Density of NaLaTi2O6 (P4/mmm) as a function of pressure, and where it meets the target

For NaLaTi2O6 (P4/mmm), the aim is to find the pressure at which the density becomes 5.078 g/cm³, within 0.010 g/cm³. This was done with r2SCAN, using VASP 6.6.1. Keep in mind that we can run it at 0, 2.5, 5, 7.5 and 10 GPa, and at no other setting.

The first run was at 7.5 GPa, with a result of 5.201 g/cm³. The value so far is too high. Since pressure raises the density, the next setting belongs on the side that corrects this, so I tried 5 GPa, which gives 5.142 g/cm³. The linear estimate from the two latest runs is about 2.3 GPa. At 2.5 GPa, the nearest setting available, the result was 5.082 g/cm³. That meets the target within the tolerance, so there was no need to go further. In all, the search used three runs.